The density of CoSbO4 (I-4m2) depends on the biaxial strain in the (100) plane. The aim is a value of 5.46 g/cm³, within 0.01 g/cm³. The runs use SevenNet-l3i5 in SevenNet 0.13.0. Calculations are available only at -1.6, -0.8, 0, +0.8 and +1.6 %.

The search starts at +1.6 %. The result is 5.35 g/cm³.

A result that is too low calls for a change of setting. The change is chosen because stretching a crystal usually lowers its density. 0 % is taken next. It yields 5.46 g/cm³.

This value is close enough to the target. The search is complete.